How the pressure can bring Co4Si3Ge (R3) to a wanted mean nearest-neighbour distance

This part of the report searches for the pressure that gives Co4Si3Ge (R3) a mean nearest-neighbour distance of 2.3091 Å, within 0.0005 Å, based on calculations with PET-OMAD-S in UPET. Only the settings 0, 1.5, 3 and 4.5 GPa were available for the runs.

The first run, at 0 GPa, gives 2.3126 Å. Physics gives a clear hint here: pressure usually brings the atoms closer together. With the value too high, the next setting to try was 3 GPa, and it produced 2.3052 Å. A straight line through the last two runs reaches the target at about 1.4 GPa, so the next run was made at the nearest available setting, 1.5 GPa, which gives 2.3089 Å. This meets the target of 2.3091 Å within the tolerance, which brought the search to an end.